Screening crystals that contain iodine for a target maximum zone-centre phonon frequency without LO shift

The question is which of 10 crystals that contain iodine reaches a maximum zone-centre phonon frequency without LO shift of 325.01 cm⁻¹, within 8.00 cm⁻¹. We answer it by calculating one candidate after the other with MACE-MPA-0 in MACE 0.3.16. Each candidate's mean atomic mass is already available. The table below collects these values.

```
candidate   structure  mean atomic mass (u)
NaAgIBr           R3m                    84
Cs2AgSbI6      P4/mmm                   126
KAgIBr            R3m                    88
MgCoPI           Pmm2                    60
LiCrAsI          P3m1                    65
Cs2AuPI6       P4/mmm                   126
Mg2AsI            R3m                    63
CuRh2P2I2       F-43m                    84
RbAgIBr           R3m                   100
Cs4TiSnI12       R-3m                   123
```

Among crystals that contain iodine, a higher mean atomic mass has mostly gone together with a lower maximum zone-centre phonon frequency without LO shift in earlier results, and this guides our choice.

The first candidate is Cs2AgSbI6, and its maximum zone-centre phonon frequency without LO shift comes out as 119.12 cm⁻¹.

We fall short of the target, so the next candidate is LiCrAsI, with a lower mean atomic mass of 65 u. Its result is 271.80 cm⁻¹.

The value lies below the target. Moving to a lower mean atomic mass, we calculate MgCoPI, whose mean atomic mass is 60 u, and get 321.30 cm⁻¹.

This crystal meets the requirement, which completes the search.